# A hunt through crystals of 5 elements for a given maximum zone-centre phonon frequency without LO shift

The task: find, among 11 crystals of 5 elements, a crystal whose maximum zone-centre phonon frequency without LO shift comes within 20.0 cm⁻¹ of 292.0 cm⁻¹. UPET 0.3.1 computes one candidate after the other with PET-OMAD-S.

The following table collects the mean nearest-neighbour distance of each candidate, as known from earlier calculations.

```
candidate             mean nearest-neighbour distance (Å)
Na2MgSnSe3S (Cm)                                     2.55
ZnCuAgSnS4 (I-4)                                     2.32
Rb2Zr2Au2PN3 (Fmm2)                                  2.22
ZnCuAgSiS4 (I-4)                                     2.23
Lu2Sc2Ga2InN7 (Imm2)                                 2.19
CsKLaAgCl6 (F-43m)                                   2.89
In4Cu2AsPSe4 (C222)                                  2.48
Al2In2SbAs2N (Pmm2)                                  2.32
BaCdWMoO8 (I-4)                                      1.91
BaSrWMoO8 (I-4)                                      1.93
AgAuHgSiSe4 (I-4)                                    2.43
```

In earlier results for crystals of 5 elements, candidates whose mean nearest-neighbour distance is larger mostly have a maximum zone-centre phonon frequency without LO shift that is lower. This guides which one the search tries.

We begin with ZnCuAgSnS4, which gives 325.8 cm⁻¹. To bring the value down, we try AgAuHgSiSe4, with a mean nearest-neighbour distance of 2.43 Å, which is larger. It returns 382.8 cm⁻¹. The result for AgAuHgSiSe4 moves away from the target, against the rule of thumb, so the mean nearest-neighbour distance is not all that counts. The search continues. To bring the value down, we try In4Cu2AsPSe4, with a mean nearest-neighbour distance of 2.48 Å, which is larger. It returns 312.3 cm⁻¹. That is too high, so we pick a crystal with a larger mean nearest-neighbour distance: Na2MgSnSe3S, with 2.55 Å. It gives 322.9 cm⁻¹. Against expectation, Na2MgSnSe3S takes the result further from the target. The mean nearest-neighbour distance clearly does not settle everything, and the search goes on. Since the value lies above the target, we choose CsKLaAgCl6 for its larger mean nearest-neighbour distance, 2.89 Å. Its result is 293.2 cm⁻¹. This crystal fits the target, and the search finishes after five runs.